For GaN (wurtzite), the pressure giving a minimum direct gap of 2.17 eV within 0.02 eV is searched for, using PBEsol as implemented in Quantum ESPRESSO. The settings considered here are restricted to 0, 4, 8 and 12 GPa.

The search is begun at 12 GPa, where 2.27 eV is found. The first calculation used the setting at one end of the range and gave a value above the target. The search was accordingly restricted to the remaining side, where 8 GPa yielded 2.16 eV. With this value, the target of 2.17 eV is met within the tolerance, so the search was ended after two runs. An exact value of 2.17 eV would correspond, by interpolation between the runs, to roughly 8.36 GPa.